Calculations with VASP, using optB86b-vdW, are performed candidate by candidate in order to find which of 9 crystals that contain hafnium has a band gap of 4.7 eV, within 0.1 eV. Structural relaxation had been carried out in advance with PBE. For each candidate, the mean atomic mass is available beforehand, as shown below.

```
candidate        mean atomic mass (u)
Hf7Nb2 (P-6m2)                 159.47
HfGeO4 (Cmmm)                   52.52
BaHfAl2O6 (R32)                 46.58
Zr3Hf2N5 (R-3m)                 70.07
HfPb4O6 (R-3c)                 100.30
HfS2 (P2_1/c)                   80.87
ZrHfNbN3 (P3m1)                 67.44
HfTi2O6 (P-3m1)                 41.14
HfSi3O8 (P-4)                   32.56
```

Which candidate to try is decided with reference to crystals that contain hafnium, for which earlier work shows that a higher mean atomic mass is mostly accompanied by a smaller band gap. The calculation for HfPb4O6, the first candidate, yields 1.6 eV. The value lies below the target, and HfSi3O8, whose mean atomic mass of 32.56 u is lower, is tried next. The result is 4.8 eV. This is the crystal that was sought, and the search ends after two runs.